### TiB2 (P6/mmm): setting the maximum zone-centre vibration frequency by way of the share of Ti replaced by Ta

Here the task is to find which share of Ti replaced by Ta gives TiB2 (P6/mmm) a maximum zone-centre vibration frequency of 902 cm⁻¹, within 5 cm⁻¹, and PBEsol calculations in VASP do the work. Keep in mind, though, that runs are possible at 0, 33.3, 66.7 and 100 % and nowhere in between.

Beginning at 0 %, the result is 912 cm⁻¹.

The first run lay at the limit of the available settings, and its value is too high. Of the settings left, 66.7 % is taken next. The result is 853 cm⁻¹.

Now we know the target sits between 0 % and 66.7 %, so we try 33.3 %, which lies between them, and get 899 cm⁻¹.

This lands close enough to 902 cm⁻¹, so we are done after three runs.

Here are all of those runs again, listed in the order we did them.

```
share replaced (%),max. vibration at Γ (cm⁻¹)
0,912
66.7,853
33.3,899
```